The question is at which share of Sn replaced by Ti the lattice parameter a of AuSn (NiAs type) reaches 4.4264 Å, within 0.0040 Å. I answered it with PET-OMat-S calculations in UPET. Settings other than 0, 6.25, 12.5 and 25 % cannot be run.

Starting at 0 % gives 4.4400 Å. With the first run at the limit of the range giving a value that was too high, every remaining setting lies on one side of it. Next in line was 12.5 %, which gave 4.4154 Å. A linear estimate through the last two runs gives about 6.9 %. 6.25 % is the nearest setting there, with 4.4280 Å. That is close enough to 4.4264 Å, so no further runs are needed.

For reference, the full list of runs, oldest first:

| share replaced (%) | a (Å) |
|---|---|
| 0 | 4.4400 |
| 12.5 | 4.4154 |
| 6.25 | 4.4280 |